Suppose we want the density of Rh (fcc) to be 13.12 g/cm³, give or take 0.04 g/cm³. What pressure is needed? Calculations with MEAM, using LAMMPS, will tell us. Only the following settings are available for the runs: 0, 5, 10, 15 and 20 GPa.

At 0 GPa, the first run comes out at 12.46 g/cm³. So far the value is too low. Since pressure raises the density, the next setting to try is 10 GPa, which gives 12.89 g/cm³. A linear estimate from the last two runs points to about 15.3 GPa. The nearest setting we can use is 15 GPa, and it gives 13.09 g/cm³. This is near enough to 13.12 g/cm³, so we stop after three runs.